At which biaxial strain in the (001) plane does the volume per atom of Mg2ZnO3 (I4/mmm) reach 9.523 Å³, within 0.010 Å³? Calculations with LDA in CP2K 2026.2 answer this. A run can be set up at -0.75, 0, +0.75 and +1.5 %, but not at any other setting.

The search starts at 0 %. The result is 9.342 Å³.

So far the result is too low. It is known that stretching a crystal usually gives it more volume. This points to +0.75 % as the next setting, which gives 9.428 Å³.

A linear estimate from the last two runs points to about +1.58 %. The closest setting on offer is +1.5 %. It gives 9.517 Å³.

This is within the tolerance, and the search ends after three runs.